I look among 11 crystals of four elements for one with an effective electron mass of 0.356 mₑ, within 0.040 mₑ. Each candidate is calculated separately with mBJ in VASP. All calculations start from structures relaxed with another method, HSE06. Earlier calculations give the band gap for each candidate, as listed here.

| candidate | band gap (eV) |
|---|---|
| BaSrZn2O4 (Amm2) | 3.887 |
| GaCd2AuS4 (I-42m) | 1.488 |
| Zr2TiSnO8 (C222) | 4.142 |
| Mg3BeGe4P8 (C2) | 1.831 |
| SrTaNO2 (P4mm) | 2.705 |
| MgZn3C4N8 (R-3m) | 3.623 |
| InB4Sb4P (I-4) | 1.111 |
| LuScNb2O8 (I-4m2) | 4.493 |
| Sc2AlInN4 (P4mm) | 1.096 |
| Ga4InSb4P (I-4) | 0.910 |
| Li8TiSnO8 (Amm2) | 5.357 |

In earlier results for crystals of four elements, the band gap and the effective electron mass mostly rise together: a larger band gap usually means a larger effective electron mass. I let this guide the search. For Li8TiSnO8, the first candidate, I get an effective electron mass of 0.999 mₑ. The result is above the target. I therefore choose LuScNb2O8, with a smaller band gap of 4.493 eV, and get 1.259 mₑ. Against the rule of thumb, LuScNb2O8 takes me further from the target. The band gap alone does not decide the result, and I go on. I need a lower value, so I go to a crystal with a smaller band gap. For SrTaNO2, with 2.705 eV, I get 0.624 mₑ. A straight line through the last two results puts the target at a band gap of about 1.950 eV. Of the candidates left, Mg3BeGe4P8 comes nearest (1.831 eV), and it gives 0.343 mₑ. So this crystal is the one I wanted, and I stop here.